Here's a search through 13 crystals that contain niobium for a transverse speed of sound of 1.294 km/s (tolerance 0.100 km/s). Each transverse speed of sound is a PET-OMat-S calculation in UPET, done one candidate at a time.

Earlier calculations give the following volume per atom for the candidates:

| candidate | structure | volume per atom (Å³) |
|---|---|---|
| NbW5 | Cmmm | 16.5 |
| Ti5Nb2NiSi8 | Pm | 14.9 |
| Zr2NbVO8 | Cmm2 | 12.4 |
| TaNb4W2Mo3 | Amm2 | 17.0 |
| NbTe4 | P4/mcc | 30.0 |
| Ta2Nb3 | R-3m | 18.3 |
| Nb4Sn3 | I4/mmm | 19.9 |
| TaNb3P2N2 | Pm | 13.8 |
| YNbFe4 | F-43m | 14.5 |
| NbSiP | P4/nmm | 15.3 |
| NbMoGe4 | P4/mmm | 16.0 |
| HfNb2VO8 | Pmmm | 12.1 |
| NbVO4 | P-42_1m | 11.6 |

The earlier results for crystals that contain niobium point to a trend: a larger volume per atom mostly goes along with a lower transverse speed of sound. That's what guides the choice here.

1. Starting with NbMoGe4, the calculated transverse speed of sound is 3.570 km/s.
2. That's above the target. Next is Nb4Sn3, whose volume per atom is larger at 19.9 Å³, and it gives 2.687 km/s.
3. Since the result is above the target, I picked a crystal with a larger volume per atom, NbTe4 with 30.0 Å³, and got 1.368 km/s.

This one meets the target of 1.294 km/s, so the search ends here after three runs.